Among 12 crystals that contain aluminium, I look for one with a minimum direct gap of 1.075 eV, within 0.100 eV, calculating one candidate at a time with HSE06@PBE in GPAW. I relaxed the crystal structures beforehand with PBEsol, a different method from the one behind these values. The mean atomic mass is known for all candidates, as listed below.

| candidate | mean atomic mass (u) |
|---|---|
| InAlN2 (R-3m) | 42.5 |
| Al5As2P3 (Imm2) | 37.8 |
| LiAlSn2O6 (R3) | 36.7 |
| LaAl2BiO6 (R32) | 49.8 |
| Al2GaIn2Sb5 (Cm) | 96.2 |
| LuAl2BiO6 (P4/mmm) | 53.4 |
| AlInS3 (R-3c) | 47.6 |
| AlGa3In4N8 (P-4) | 50.5 |
| AlGaIn4As5P (Cm) | 80.1 |
| CsAlSe2 (Fd-3m) | 79.5 |
| AlIn2As3 (Cm) | 80.2 |
| AlPO4 (P3_121) | 20.3 |

Earlier results for crystals that contain aluminium show that those with a higher mean atomic mass mostly have a smaller minimum direct gap, and I use that to guide the choice.

I start with AlPO4, which gives 7.702 eV. The value is too high. Next is Al2GaIn2Sb5, with a higher mean atomic mass of 96.2 u, and it gives 1.003 eV. This meets the target 1.075 eV within the tolerance, and the search ends with this crystal.